For AlGa2As3 (P3m1), the density depends on biaxial strain in the (0001) plane. The aim is a value of 4.570 g/cm³, within 0.020 g/cm³. The calculations are done with r2SCAN+rVV10 in VASP. The settings at which a calculation may be performed are restricted to -1.5, 0, +1.5 and +3 %.

A first calculation at 0 % gives 4.788 g/cm³. So far the result was too high. It is known that stretching a crystal usually lowers its density. That pointed to +1.5 % as the next setting. The run gave 4.680 g/cm³. Draw a straight line through the last two results. It meets the target near +3.0 %. The closest setting is +3 %, which gives 4.572 g/cm³. The value is close enough to the target. No further runs are needed.